The aim was a band gap of 1.42 eV for GaP (zinc blende), to within 0.01 eV, by adjusting the pressure. The calculations used LDA in the unnamed code. No settings other than -2, -1, 0, 0.9, 2.1, 4.5, 9, 15, 22.5 and 30 GPa can be used for the runs.

At 0 GPa, the calculation gives 1.38 eV. Because the result is too low and the trend is not yet known, I ran a second calculation at -2 GPa. The result was 1.42 eV. With the result inside the tolerance, the search stops at this point.